### A screen of crystals that contain zinc by mean nearest-neighbour distance

To find a crystal with a mean nearest-neighbour distance of 2.019 Å within 0.030 Å among 12 crystals that contain zinc, candidates are calculated one after another with HSE06 in the unnamed plane-wave code. The mean atomic mass of each candidate is already known and listed below.

<table>
<tr><th>candidate</th><th>mean atomic mass (u)</th></tr>
<tr><td>HfZn3Al2Ga (C2/m)</td><td>71.2</td></tr>
<tr><td>ZnCd5Se6 (C2)</td><td>91.8</td></tr>
<tr><td>ZnCdO2 (P4/mmm)</td><td>52.4</td></tr>
<tr><td>ZnN (zinc blende)</td><td>39.7</td></tr>
<tr><td>Ca2ZnWO6 (I4/m)</td><td>42.5</td></tr>
<tr><td>NbZnAu6 (P4/mmm)</td><td>167.5</td></tr>
<tr><td>ZnGeO3 (R3c)</td><td>37.2</td></tr>
<tr><td>ZnCd4Te4Se (I-4m2)</td><td>110.4</td></tr>
<tr><td>ZnCu2GeSe4 (I-4)</td><td>72.6</td></tr>
<tr><td>ZnS (wurtzite)</td><td>48.7</td></tr>
<tr><td>HfZn3Ga3 (R-3m)</td><td>83.4</td></tr>
<tr><td>Ba3ZnN2O (P4/mmm)</td><td>74.5</td></tr>
</table>

Earlier results show a trend among crystals that contain zinc: the mean atomic mass and the mean nearest-neighbour distance mostly rise together, so a higher mean atomic mass points to a larger mean nearest-neighbour distance. The candidates are chosen accordingly. The first candidate is ZnGeO3, with a mean nearest-neighbour distance of 1.891 Å. Since the result falls short of the target, the next choice is ZnCdO2, whose mean atomic mass of 52.4 u is higher. It yields 2.258 Å. Joining the last two points by a straight line gives about 42.5 u as the mean atomic mass for the target. Among those left, Ca2ZnWO6 at 42.5 u is nearest, with a result of 2.019 Å. This crystal is the one sought, which ends the search after three runs.